This section describes a search over 16 crystals of space group I4/mmm. The target is a volume per atom of 14.710 Å³, with a tolerance of 1.000 Å³, and each volume per atom is computed with PBEsol in VASP 6.6.1, one candidate at a time. The mean atomic mass is known beforehand for all candidates and is given in the following table.

```
candidate    mean atomic mass (u)
Li6SeS2                     20.53
BaSrBi                     144.64
Ti2NiSi6                    35.88
SrIn4                      109.38
CuSn2                      100.32
LaNi2B2C                    48.32
Sr2Cu3Cl2O4                 45.52
Rb5Sr2Bi3                  122.95
WAs2                       111.23
Pt2BC2                      85.00
CaRu2As2                    78.41
CaIn                        77.45
Cu3Pb                       99.46
CeGa2Ni2                    79.39
Au8Pt                      196.76
CsAuI3                     142.12
```

In crystals of space group I4/mmm, as earlier results show, the volume per atom is mostly larger when the mean atomic mass is higher. This served as our guide in the search. We start with Sr2Cu3Cl2O4, which gives 16.921 Å³. Too high, so we move to a lower mean atomic mass. The candidate Ti2NiSi6 has 35.88 u and gives 14.961 Å³. This is within the tolerance of the target value, so this crystal is the one we wanted and no further candidates need to be checked.